Search for the pressure that brings the lattice parameter c of ZrPbSeO2 (P4/mmm) to 5.35 Å, within 0.01 Å, using PBEsol calculations in the unnamed code. Possible settings for the runs: 0, 3, 6 and 12 GPa only.

At 0 GPa the result is 5.43 Å. The result is too high, and pressure usually shortens the lattice parameters. Moved to 6 GPa accordingly, which gives 5.27 Å. The last two runs, joined by a straight line, meet the target at roughly 3.0 GPa. Using 3 GPa, the nearest available, gives 5.34 Å. That meets the target of 5.35 Å within tolerance. No further runs needed.